At which biaxial strain in the (001) plane the minimum direct gap of GeS2 (P4_2/nmc) reaches 2.724 eV, within 0.020 eV, is determined below by a series of G0W0@PBE calculations in ABINIT 10.8.3. Structural relaxation preceded the calculations and was carried out with PBE+D3(BJ). The available runs are restricted to the settings -4.5, -3, -1.5 and 0 %.

Starting at 0 %, the calculation returns 2.337 eV. Because the initial run was made at the extreme setting and its value was too low, the search could continue in one direction only. At −3 % the value is 2.716 eV. This lies within the tolerance, and the search is complete after two runs.